## Searching films with (010) faces that contain oxygen for a chosen electron affinity

The goal here is to find, among 13 films with (010) faces that contain oxygen, a crystal with an electron affinity of 1.8 eV, within 0.1 eV. Each candidate is calculated separately with PBEsol in SIESTA 5.4.2.

For each candidate we already have the band gap from previous calculations:

| candidate | crystal structure | film | band gap (eV) |
|---|---|---|---|
| MgZn3O4(010) | Cm | 4.9 Å | 2.095 |
| YTaO4(010) | P2/c | 5.4 Å | 4.617 |
| Na2SO4(010) | Fddd | 9.8 Å | 4.546 |
| Ti2N2O(010) | Cmc2_1 | 9.0 Å | 2.144 |
| ZrHfSeO3(010) | – | 10 Å, Se at the surface | 1.885 |
| Sn3PbO8(010) | Cmmm | 6.8 Å | 0.607 |
| SnSiO4(010) | – | 9 Å, O at the surface | 1.772 |
| Sr2CuO3(010) | Immm | 8.0 Å | 0.522 |
| BaHfAg2O4(010) | C2/m | 8.5 Å | 1.823 |
| Bi2O3(010) | P2_1/c | 12.1 Å | 1.857 |
| HfSnO4(010) | Cmmm | 10.2 Å | 1.187 |
| PbSO3(010) | P2_1/m | 8.0 Å | 2.461 |
| Nb2O5(010) | Pmmn | 19.5 Å | 0.888 |

Among films with (010) faces that contain oxygen, earlier results suggest that the electron affinity is mostly smaller when the band gap is larger. The search makes use of this trend.

1. The first candidate is Ti2N2O(010), with an electron affinity of 2.3 eV.
2. That is too high. Moving to a larger band gap, we take PbSO3(010), whose band gap is 2.461 eV. Its result is 3.5 eV.
3. Against the rule of thumb, PbSO3(010) took us further from the target. The band gap is clearly not the only factor, so the search continues. Since the result is above the target, we look for a larger band gap. Na2SO4(010), at 4.546 eV, gives 1.8 eV.

With a result this close to 1.8 eV, this crystal is the answer, found after three runs.